**Screening crystals of three elements for a target Debye temperature**

The task is to find, among 11 crystals of three elements, a crystal whose Debye temperature is 309.02 K to within 20.00 K. Each candidate is calculated in turn with PET-OMAD-S, using UPET. The following table shows the mean nearest-neighbour distance for each candidate, as obtained in earlier calculations.

| candidate | mean nearest-neighbour distance (Å) |
|---|---|
| Si5Ge4Sn3 (P3m1) | 2.46 |
| Sr4IBr7 (Cm) | 3.04 |
| LuTiRu2 (Heusler) | 2.74 |
| RbCuS2 (Cmcm) | 2.47 |
| Si5Sn2Pb (Cmm2) | 2.48 |
| Ta4AsP3 (C2) | 2.52 |
| CuAg3I4 (P-43m) | 2.67 |
| HfSnO4 (I4_1md) | 2.07 |
| B8P7N (P3m1) | 1.83 |
| Cs5KS6 (Amm2) | 2.74 |
| ZrSiN2 (P4/mmm) | 2.22 |

Among crystals of three elements, earlier results show that the Debye temperature is mostly lower when the mean nearest-neighbour distance is larger, which gives us a sensible order in which to test the candidates.

The calculation for Cs5KS6, our first candidate, yields 141.83 K. Because the value is below the target, we look for a smaller mean nearest-neighbour distance and take Si5Sn2Pb (2.48 Å). Its result is 268.73 K. From the last two results, a linear estimate gives a mean nearest-neighbour distance of roughly 2.40 Å. Among the candidates left, Si5Ge4Sn3 is nearest with 2.46 Å. The result is 304.25 K. With this result the search is over, because this crystal is the one being sought.